# Target energy above the bulk in sheets that contain tin

This search looks for an energy above the bulk of 0.512 J/m², within 0.006 J/m², among 14 sheets that contain tin. Each candidate is calculated in turn, using PET-MAD-S 1.6+D3(BJ) in UPET.

For each candidate, the mean nearest-neighbour distance is known from earlier calculations. The table shows these values.

```
candidate           form  mean nearest-neighbour distance (Å)
SnPb3O4     single layer                                2.183
GeSnSe3S        2 layers                                2.544
PtSnS4          3 layers                                2.425
SnSe2           5 layers                                2.712
SnPbO2          4 layers                                2.252
SnF4            3 layers                                1.947
HfSnSe4     single layer                                2.686
ZrPtSn2Se8      2 layers                                2.606
Sn4Se5S3    single layer                                2.634
ZnSnSe2     single layer                                2.541
Sn2BrN      single layer                                2.383
Sn2Se3S         3 layers                                2.650
GeSnSb4Te8  single layer                                2.967
SnSeS           4 layers                                2.628
```

Earlier results for sheets that contain tin show that those with a larger mean nearest-neighbour distance mostly have a lower energy above the bulk. This guides the choice.

First candidate: GeSnSe3S. Result: 0.348 J/m².

Too low. We pick a candidate with a smaller mean nearest-neighbour distance, SnF4 (1.947 Å). The result is 0.513 J/m².

This crystal meets the target of 0.512 J/m². The search ends here.